This workflow searches for the biaxial strain in the (001) plane that brings the minimum direct gap of BaSrTiPbO6 (Pmm2) to 1.34 eV (tolerance 0.01 eV). Each run is a PBE calculation in the unnamed code. Calculations can be carried out only at 0, +0.8, +1.6 and +2.4 %, so any answer is restricted to these settings.

The search begins with a run at 0 %. The result is 1.53 eV.

The first run used a setting at the end of the available range, and its result was too high. Only settings on one side therefore remain, and the next to try is +0.8 %, which gives 1.44 eV.

A straight line through the last two runs reaches the target at about +1.69 %. The nearest available setting is +1.6 %, which gives 1.34 eV.

That is within the tolerance of the target value, and no further runs are needed.